We sought the pressure at which the mean nearest-neighbour distance of MgGe2SnO4 (I4mm) reached 2.0359 Å to within 0.0005 Å, using LDA calculations in SIESTA 5.4.2. Only the settings 0, 0.5, 1, 1.5 and 2 GPa were accessible to the calculations.

The first run, at 1 GPa, gave 2.0332 Å. Because pressure usually brings the atoms closer together, and the value so far was too low, we moved to 0 GPa. It gave 2.0383 Å. A straight line through the last two runs reached the target at about 0.47 GPa. The nearest available setting was 0.5 GPa, which gave 2.0357 Å. That result lay close enough to the target of 2.0359 Å, so no further runs were made.